### A search of crystals of three elements for a given refractive index

Goal: a refractive index of 1.827, within 0.040, among 10 crystals of three elements. Candidates are run singly with PBE+D3(BJ) in VASP 6.6.1. For each candidate, the minimum direct gap is available from earlier calculations. The values are as follows.

```
candidate,minimum direct gap (eV)
MgH2O2 (P-3m1),4.53
AlGaCl6 (C2),3.84
LiIO4 (I4_1/a),1.67
Au2IBr (I4_1md),1.96
SiGeN2 (R3m),2.18
WMo3S8 (Pmm2),1.41
AlIO (Pmmn),2.18
KNbCl6 (F-43m),2.07
Pb2I3Br (P3m1),2.21
SrSnO2 (P4mm),1.24
```

For crystals of three elements, earlier results link a larger minimum direct gap to a lower refractive index in most cases. This trend guides which candidate comes next.

Starting with MgH2O2, the calculated refractive index is 1.625.

AlGaCl6 follows, chosen for its smaller minimum direct gap of 3.84 eV. Result: 1.822.

The result lies within the tolerance, so the search stops at this crystal.